Aim of this experiment: find the pressure that brings the lattice parameter c of Fe3SO6 (R3) to 13.85 Å (tolerance 0.09 Å). Method: PBEsol, as implemented in GPAW 26.7.0. Keep in mind that calculations are possible at 0, 5, 10 and 15 GPa and at no other settings.

At 0 GPa, the first calculation gives 15.02 Å. Known from physics: pressure usually shortens the lattice parameters. With the current value too high, the search moves to 5 GPa and obtains 14.40 Å. The last two runs, joined by a straight line, point to roughly 9.4 GPa. At 10 GPa, the nearest setting available, the result is 13.82 Å. With this, the target of 13.85 Å is met within the tolerance, and the search stops.